Calculations with MACE-MPA-0, carried out in MACE 0.3.16, are used to find the biaxial strain in the (0001) plane at which ScInO3 (P6_3/mmc) has a strain normal to the plane of 0.7 %, to within 0.1 %. At settings other than -1, -0.5, +0.5 and +1 %, no runs could be done.

A first run is made at -0.5 %. It gives 0.4 %. The current result is too low, and a crystal that is stretched in a plane usually gets thinner across it. This fixes the side on which the next setting is chosen. At -1 % the calculation gives 0.8 %. The deviation from the target is now within the tolerance, and the search is concluded.